Calculations with PBE+D3(BJ) in VASP are used to locate the biaxial strain in the (0001) plane at which W3MoTe2Se6 (P3m1) has a volume per atom of 20.37 Å³, within 0.05 Å³. Calculations are available only at -1.5, -0.75, 0, +0.75 and +1.5 %.

Beginning at +1.5 %, the calculation returns 21.39 Å³. So far the value is too high. It is known that stretching a crystal usually gives it more volume. The next run accordingly used +0.75 % and obtained 21.14 Å³. A linear estimate from the last two runs places the target near -1.56 %. The closest setting that can be used is -1.5 %, and it yields 20.39 Å³. The result is close enough to 20.37 Å³ to lie within the tolerance, so the search stops here.